At which strain along [0001] under uniaxial stress does ScInN2 (R-3m) reach a band gap of 1.610 eV, within 0.020 eV? We determine this by PBE calculations with the unnamed plane-wave code. In this protocol, the allowed settings are fixed to -1.5, 0, +1.5 and +3 %. Intermediate settings cannot be run.

We start at 0 % and obtain 1.878 eV. That is too high. With one run we cannot tell which way to go, so a second run is made at +1.5 %. It gives 1.766 eV. Drawing a straight line through the last two results, we expect the target near +3.6 %. The closest setting we can use is +3 %. It gives 1.612 eV. That is close enough to the target, and no further run is needed.